For LaY3O6 (R3), the biaxial strain in the (0001) plane is to be found at which the mean nearest-neighbour distance equals 2.250 Å within 0.001 Å. Runs are made with CHGNet 0.3.0 in the chgnet package. Calculations are available only at the settings -1.5, -1, -0.5 and 0 %.

At 0 %, a value of 2.264 Å is obtained. The current value being too high, the next setting is taken on the side indicated by the fact that stretching a crystal usually moves its atoms apart. At -0.5 %, 2.258 Å is found.

A straight line through the last two runs reaches the target at about -1.17 %. The nearest available setting, -1 %, gives 2.252 Å. The result moved toward the target without reaching it. Continuing to -1.5 % gives 2.247 Å. A setting that meets the tolerance is not found. The target, 2.250 Å, is bracketed by the results for the neighbouring settings -1.5 % and -1 %. The closer of these is -1 %, which gives 2.252 Å. An estimate of about -1.20 % for the setting that would reach the target is obtained by linear interpolation.